Which of 10 crystals that contain magnesium has a band gap of 1.6 eV, within 0.2 eV? We calculate the band gap with LDA in Elk, one candidate at a time. Before these calculations, we relax the crystal structures with PBE.

Our starting point is the mean atomic mass of each candidate, listed below.

```
candidate                  mean atomic mass (u)
MgHgSe2 (P-4m2)                              96
Mg2Bi (P6/mmm)                               86
LaMg (CsCl type)                             82
Ca3MgF8 (Cmmm)                               25
MgSe (rock salt)                             52
Mg2NiAu (P4/mmm)                             76
MgO (wurtzite)                               20
MgCdO2 (P3m1)                                42
RbMgF3 (cubic perovskite)                    33
MgZn (R-3m)                                  45
```

The choice follows a trend seen in earlier results for crystals that contain magnesium. Those with a higher mean atomic mass mostly have a smaller band gap. We begin the search with Mg2Bi and obtain 0.0 eV. That is too low, so we turn to a crystal with a lower mean atomic mass: Mg2NiAu, with 76 u. It gives 0.0 eV. Since the value lies below the target, we move to a lower mean atomic mass and take MgSe, at 52 u. It yields 1.6 eV. So this is the crystal we want. The search takes three runs in total.